For GeO2 (rutile), the biaxial strain in the (110) plane is varied until the mean nearest-neighbour distance equals 1.872 Å within 0.002 Å. All runs use rigid-ion Morse in LAMMPS. The available settings are limited to -2.25, -1.5, -0.75 and 0 %.

A first run at 0 % gives 1.896 Å.

So far the result is too high. It is known that stretching a crystal usually moves its atoms apart. The next setting was therefore -0.75 %, which gave 1.884 Å.

The last two runs, joined by a straight line, point to about -1.50 %. At -1.5 %, the nearest available, 1.873 Å is obtained.

The target is reached within the tolerance, and the search is stopped.